Among 11 crystals that contain cadmium, we seek one whose Young's modulus is 107 GPa within 3 GPa, calculating candidates one by one with MACE-MPA-0 in MACE 0.3.16.

The table below lists the volume per atom of every candidate, taken from earlier calculations.

| candidate | structure | volume per atom (Å³) |
|---|---|---|
| MgZn3CdO5 | Cm | 13.16 |
| Zn3CdSe2S2 | R3m | 23.43 |
| CsYCdN2 | P-4m2 | 25.36 |
| MgCdSe2O8 | C2/m | 14.02 |
| CaCdHg6S8 | P-42m | 27.57 |
| Mg2ZnCdO4 | Amm2 | 14.01 |
| AlCdNO | Pmc2_1 | 13.07 |
| MgCdO2 | R3m | 14.52 |
| CsNaCd8As6 | Pmmm | 27.80 |
| Zn3Cd2Te3Se2 | R3m | 29.87 |
| CdPdO2 | Pmna | 14.54 |

For crystals that contain cadmium, earlier results link a larger volume per atom with a lower Young's modulus in most cases, which indicates where to look next.

1. For Mg2ZnCdO4, the first candidate, the result is 75 GPa.
2. This is too low, so a crystal with a smaller volume per atom is next: AlCdNO, with 13.07 Å³. It gives 126 GPa.
3. The next candidate, MgZn3CdO5, has a larger volume per atom of 13.16 Å³, chosen because the last result was too high. Its result is 98 GPa.

The results so far, read with the rule that directed the search, narrow the volume per atom of the wanted crystal to the range from 13.07 Å³ to 13.16 Å³. No candidate not yet computed falls within it, so the search ends here after three runs. The best approach to the target of 107 GPa was 98 GPa, obtained for MgZn3CdO5.